## Locating a prescribed Young's modulus within a set of crystals of space group Cm

Among 13 crystals of space group Cm, the aim is to find one with a Young's modulus of 40.5 GPa, within 2.0 GPa. The Young's modulus is calculated with PET-OMat-S+D3(BJ) in UPET, one candidate at a time. For each candidate, earlier calculations provide the mean nearest-neighbour distance. They are summarised below.

| candidate | mean nearest-neighbour distance (Å) |
|---|---|
| Al8Se5S3 | 2.38 |
| Bi6Te3Se2S4 | 2.86 |
| GaIn4AsP4 | 2.49 |
| InBi2SbTe6 | 3.02 |
| InBi2SbS6 | 2.58 |
| Hf2Sn2Se5S3 | 2.62 |
| In4Se3S | 2.62 |
| Ga2Sb2Te3S3 | 2.48 |
| Al2Ga5InAs8 | 2.47 |
| ZnAlCuSe3 | 2.39 |
| InBi2SbSe6 | 2.80 |
| Al3Ga3Sb2As4 | 2.49 |
| ScAl2Ga2InN6 | 1.94 |

In crystals of space group Cm, the Young's modulus and the mean nearest-neighbour distance have mostly varied in opposite directions in earlier results. The search relies on this tendency when choosing candidates. The search starts with Al8Se5S3, which gives 44.0 GPa. Too high a value calls for a larger mean nearest-neighbour distance. The candidate ZnAlCuSe3, with 2.39 Å, is calculated next and gives 71.4 GPa. Contrary to the expected trend, ZnAlCuSe3 takes the value further from the target. This shows that the mean nearest-neighbour distance is not the only factor. The search continues. Since the result is too high, a candidate with a larger mean nearest-neighbour distance is chosen. InBi2SbS6 has a mean nearest-neighbour distance of 2.58 Å and gives 42.6 GPa. This result is too high. A crystal with a larger mean nearest-neighbour distance is taken next. This is In4Se3S, with a mean nearest-neighbour distance of 2.62 Å, and it gives 39.8 GPa. With this result the sought crystal is found. The search is complete.